Among 11 crystals that contain tantalum, one with a shear modulus of 21.3 GPa, within 5.0 GPa, was sought. The shear modulus was calculated for one candidate at a time with UPET 0.3.1 at the PET-OMat-S level. Values of formation energy from earlier calculations are collected below for all candidates.

| candidate | formation energy (eV/atom) |
|---|---|
| TaNbMoP3 (Amm2) | -0.844 |
| TaWS8 (P422) | -0.353 |
| Ta2WN3 (P-6) | -0.818 |
| Ta2Nb3N5 (C2) | -1.173 |
| TaMnSi (P-62m) | -0.582 |
| TaFeSb (half-Heusler) | -0.276 |
| TaCu3SeS3 (R3m) | -0.605 |
| Ta3Si3Ge5C (P3m1) | 0.352 |
| TaWMo2P4 (Amm2) | -0.657 |
| HfTa2SiC2 (P3m1) | -0.614 |
| Ta2Ni3Ru3 (Pmmm) | -0.298 |

In earlier results for crystals that contain tantalum, candidates with a higher formation energy mostly showed a lower shear modulus. The search is directed accordingly.

TaWMo2P4 was calculated first, yielding a shear modulus of 134.8 GPa.

A result above the target was obtained, so Ta3Si3Ge5C was selected, having a higher formation energy of 0.352 eV/atom. The calculation gave 16.9 GPa.

This crystal meets the tolerance and is recorded as the result of the search, which required two runs.